### Strain along [110] under uniaxial stress and the uniaxial stress of BP (zinc blende)

For BP (zinc blende), the strain along [110] under uniaxial stress is sought that gives a uniaxial stress of 4.188 GPa to within 0.800 GPa. Each setting is evaluated with LDA in SIESTA 5.4.2. Because the runs were restricted to -2, -1, +1 and +2 %, intermediate settings are not considered here.

The first run, at −2 %, gives −8.072 GPa. As the result is too low and more stretching needs more tensile stress, the search moves to −1 %. That run gives −3.925 GPa. The last two runs, joined by a straight line, point to roughly +1.0 %. Since +1 % is the nearest setting available, it is calculated next and gives 3.704 GPa. In total three runs were needed, as this result falls within the tolerance.